Here we search 10 crystals of space group P4/mmm that contain rhodium for a basal-plane phonon-limited resistivity at 300 K of 9.45 μΩ cm. The tolerance is 0.40 μΩ cm. We calculate one candidate after the other with PBEsol in the unnamed plane-wave code.

Here is the Drude plasma energy of each candidate, as found in earlier calculations.

| candidate | Drude plasma energy (eV) |
|---|---|
| PtRh | 9.23 |
| AgRh3 | 6.44 |
| AlRh2Mo | 5.20 |
| Al3NiRh2 | 4.97 |
| NbPtRh2 | 4.86 |
| TaRhRu2 | 7.08 |
| TiAl2Rh | 4.80 |
| NbAlRh2 | 6.31 |
| AlRh2W | 5.27 |
| RhW | 7.23 |

To choose, we use what earlier results show for crystals of space group P4/mmm that contain rhodium. Those with a higher Drude plasma energy mostly have a lower basal-plane phonon-limited resistivity at 300 K. Our first calculation is for RhW. It gives 6.74 μΩ cm. We are below the target. So we look for a lower Drude plasma energy. AgRh3, at 6.44 eV, gives 6.57 μΩ cm. This is further from the target than before, even though AgRh3 was chosen by the rule of thumb. Clearly the Drude plasma energy is not the only thing that matters. We keep going. We are below the target. So we look for a lower Drude plasma energy. AlRh2W, at 5.27 eV, gives 8.85 μΩ cm. A straight line through the last two results puts the target at a Drude plasma energy of about 4.96 eV. Of the crystals left, Al3NiRh2 comes nearest, at 4.97 eV. It gives 9.50 μΩ cm. The search is over after four runs: this crystal is the one we were looking for.